**How to set the strain along [1-100] under uniaxial stress so that Mg4H2O5 (P-3m1) reaches a chosen minimum direct gap**

To find the strain along [1-100] under uniaxial stress that brings the minimum direct gap of Mg4H2O5 (P-3m1) to 4.437 eV (within 0.005 eV), I ran a series of PBE+D3(BJ) calculations with Quantum ESPRESSO 7.5. The settings available are 0, +0.5, +1 and +1.5 %. No other values can be run.

The run at +1 % is the starting point, and it yields 4.374 eV. Too low, but a single run doesn't show the trend. A second run at +0.5 % gives 4.405 eV.

A straight line through the last two runs reaches the target at about −0.02 %. The nearest available setting is 0 %, which gives 4.435 eV. That is within the tolerance, so the search stops here.